The task is to locate the pressure for which the Fermi velocity of TaC (rock salt) equals 9.896 ×10⁵ m/s, with a tolerance of 0.008 ×10⁵ m/s. All runs use revTPSS in VASP 6.6.1. Calculations are available only at 0, 2, 4, 6 and 8 GPa, so the question can be answered only for these settings.

For the first run, at 0 GPa, the value obtained is 9.856 ×10⁵ m/s. Because the opening run at the extreme end of the range already produced a value below the target, the search could move in one direction only. At 4 GPa the result was 9.943 ×10⁵ m/s. The last two runs, joined by a straight line, point to roughly 1.8 GPa. Since 2 GPa is the nearest setting available, it is calculated next and gives 9.900 ×10⁵ m/s. In total three runs were needed, as this result falls within the tolerance.